**Search for a target minimum direct gap among crystals that contain germanium**

Using HSE06 in VASP, the minimum direct gap of 11 crystals that contain germanium is calculated one candidate at a time until one lies within 0.05 eV of 1.70 eV. The crystal structures were relaxed beforehand with r2SCAN+rVV10. The known mean atomic mass of the candidates is as follows.

```
candidate   structure  mean atomic mass (u)
GeSb4Te7        P-3m1                121.07
GeSb2Se4          R3m                 90.29
GeO            P4/nmm                 44.31
GeSb4Te6S       P-3m1                113.11
GeSnSe4         P-3m1                 84.54
Ge2BiSbTe5        R3m                123.78
GeBi4Te6S       P-3m1                142.18
Ge2Bi2Se5       P-3m1                106.45
GeBiSbTe4          Pm                130.54
InGeBi3Se7       P3m1                113.93
PdGeTe3          C2/m                112.37
```

Earlier results for crystals that contain germanium show that those with a higher mean atomic mass mostly have a smaller minimum direct gap. This trend guides the choice of candidates.

1. The search begins with GeBiSbTe4. Its minimum direct gap is 0.50 eV.
2. This lies below the target. With its lower mean atomic mass of 84.54 u, GeSnSe4 is calculated next and gives 1.04 eV.
3. The result falls short of the target. The next candidate therefore has a lower mean atomic mass: GeO (44.31 u), which gives 2.72 eV.

For the target of 1.70 eV, the computed values and the search rule place the required mean atomic mass between 44.31 u and 84.54 u. No remaining candidate has mean atomic mass in this range, so the search was stopped after three runs. The nearest value obtained was 1.04 eV, for GeSnSe4.